The question here is which pressure gives MnPSe3 (R-3) a minimum direct gap of 0.68 eV, within 0.02 eV. I calculated it with rev-vdW-DF2 in VASP. The only settings available for runs are 0, 2, 4 and 8 GPa.

I started at 0 GPa, which gives 0.90 eV. The next run uses 2 GPa and gives 0.79 eV. I chose it because the first run, made at the extreme setting, gave a result that was too high, so only settings on one side were left. The linear estimate from the last two points is about 4.0 GPa. I ran the closest available setting, 4 GPa, and got 0.69 eV. That is close enough to 0.68 eV, so I ended the search here.